Search among zinc-doped crystals for a given substitution energy

The task is to find, among 11 zinc-doped crystals, one with a substitution energy of 1.05 eV to within 0.10 eV. Candidates are calculated one by one with HSE06 in the unnamed code. The distance to the site's neighbours of each candidate is known from earlier calculations and is listed below.

```
candidate   crystal structure                      defect  mean distance to neighbours (Å)
LaGa2PtIr                Cmme  Zn-doped, cell of 30 atoms                             2.54
TiAu                   P4/nmm  Zn-doped, cell of 32 atoms                             2.96
Al2Pt            antifluorite  Zn-doped, cell of 24 atoms                             2.61
MnAl2Si              P6_3/mmc  Zn-doped, cell of 32 atoms                             2.64
Li7TaO6                    R3  Zn-doped, cell of 28 atoms                             2.16
Ti                        hcp  Zn-doped, cell of 36 atoms                             2.87
TiAlCu2               Heusler  Zn-doped, cell of 32 atoms                             2.60
Ga4InCu3O8               Pmm2  Zn-doped, cell of 32 atoms                             2.10
AlCuPt2                P4/mmm  Zn-doped, cell of 32 atoms                             2.72
VMo4Si2Ge              I4/mcm  Zn-doped, cell of 32 atoms                             2.61
AlCo                CsCl type  Zn-doped, cell of 32 atoms                             2.46
```

The choice is guided by earlier results for zinc-doped crystals, in which a larger distance to the site's neighbours is mostly accompanied by a lower substitution energy.

The first calculation, for Zn-doped MnAl2Si, yields 0.72 eV. The value lies below the target, so Zn-doped TiAlCu2, whose distance to the site's neighbours of 2.60 Å is smaller, is calculated next, giving 0.46 eV. The value for Zn-doped TiAlCu2 departs from the target rather than approaching it, so the distance to the site's neighbours is only a partial guide. With the result below the target, Zn-doped LaGa2PtIr follows, having a distance to the site's neighbours of 2.54 Å, which is smaller. Its result is 1.01 eV. With the target of 1.05 eV met within the tolerance, the search ends here, after three runs, with this crystal.